### The biaxial strain in the (100) plane needed for a given mean nearest-neighbour distance of ZrHfGe2O8 (I-4)

To find the biaxial strain in the (100) plane at which ZrHfGe2O8 (I-4) has a mean nearest-neighbour distance of 1.851 Å within 0.001 Å, runs at several settings are calculated with MACE-MPA-0 in MACE 0.3.16. Calculations are available only at -1, 0, +1 and +2 %.

The calculation at 0 %, the first in the series, gives 1.856 Å.

The value found up to this point is too high. Stretching a crystal usually moves its atoms apart, so the search moves to −1 %, where the result is 1.851 Å.

Since the value is now within the tolerance, no further runs are needed. The search took two runs in all.